The target is an electronic permittivity of 3.27, with a tolerance of 0.20, among 12 crystals that contain zinc. Each candidate is calculated separately with PBEsol in VASP 6.6.1. Earlier calculations already provide the minimum direct gap of all candidates:

```
candidate      structure  minimum direct gap (eV)
Zn3CdS4            P-43m                      1.7
ZnCdC2O6             R-3                      4.0
MgZnO2              P4mm                      2.9
MgZnAl4Se8         F-43m                      1.7
CaZnO2              Cmmm                      1.9
KLaZnH6             P3m1                      1.5
ZnBe3O4             Amm2                      3.5
ZnS            NiAs type                      1.8
Zn2SiO4             Pbam                      2.3
Zn2GaPN4             I-4                      2.9
ZnGaPS               R3m                      1.8
Mg3Zn2CdSe3S3       P31m                      1.7
```

For crystals that contain zinc, earlier results link a larger minimum direct gap to a lower electronic permittivity in most cases. This is used to pick the next candidate.

1. For MgZnAl4Se8, the first candidate, the result is 7.60.
2. The last result lies above the target. Going to a larger minimum direct gap, the choice is ZnBe3O4 with 3.5 eV, giving 3.36.

That result is within the tolerance of the target, so this is the crystal the search was after.